I want to know at which share of As replaced by P the lattice parameter c of AlGa3SbAs3 (Cm) comes to 13.6140 Å, within 0.0200 Å. To find out, I run PET-OMAD-S calculations in UPET 0.3.1. The settings at which I am able to carry out runs are 0, 33.3, 66.7, 83.3 and 100 %.

At 83.3 % the calculation gives 13.3098 Å. Since the result lies below the target and one run says nothing about the direction, I add a run at 100 %, which gives 13.2526 Å. That moved the value away from the target, so I turn around and go to 33.3 %, which gives 13.4764 Å. The last step went the right way but not far enough, so I go further, to 0 %. It gives 13.6037 Å. With 13.6037 Å at 0 %, the target of 13.6140 Å is met after four runs.

I collect every run described above in the following table, in the order in which they were made.

<table>
<tr><th>share replaced (%)</th><th>c (Å)</th></tr>
<tr><td>83.3</td><td>13.3098</td></tr>
<tr><td>100</td><td>13.2526</td></tr>
<tr><td>33.3</td><td>13.4764</td></tr>
<tr><td>0</td><td>13.6037</td></tr>
</table>